Matching a target Grüneisen parameter within a set of crystals of space group P6/mmm

We search 11 crystals of space group P6/mmm for one with a Grüneisen parameter of 1.99 within 0.03, calculating Grüneisen parameter with PET-OMAD-S in UPET 0.3.1 for one candidate at a time. Previously calculated Debye temperatures for all candidates are as follows.

```
candidate  elastic Debye temperature (K)
Hf3AlB8                              673
Hf3TiB8                              721
Ti                                   427
Y3ZrB8                               788
HfTi3B8                              949
CaZn5                                333
YZn5                                 347
Mg3ScB8                             1052
LuYCo6B4                             544
YZr3B8                               854
VB2                                 1111
```

Candidates are ordered using a trend found earlier for crystals of space group P6/mmm, in which a higher Debye temperature mostly goes with a smaller Grüneisen parameter. For Hf3TiB8, the first candidate, the calculated Grüneisen parameter is 1.42. The result is too low. Next is a crystal with a lower Debye temperature: CaZn5, with 333 K. It gives 2.01. This crystal meets the criterion. The search ends after two runs.